At which strain along [010] under uniaxial stress does the band gap of GeSnO4 (Cmmm) reach 2.529 eV, within 0.010 eV? This is answered by calculations with G0W0@PBE in VASP. The structures used here had been relaxed beforehand with a different method, PBEsol. We can perform runs at -1.2, 0, +1.2 and +2.4 %, but at no other settings.

We begin at 0 %, which yields 2.698 eV.
Since the result is too high and the direction of change is not yet known, a second setting, -1.2 %, is tested. It gives 2.781 eV.
A linear estimate from the last two points puts the target near +2.4 %, so the run is made at +2.4 %, the closest setting available, and gives 2.534 eV.
This value satisfies the tolerance, so the protocol stops at this point.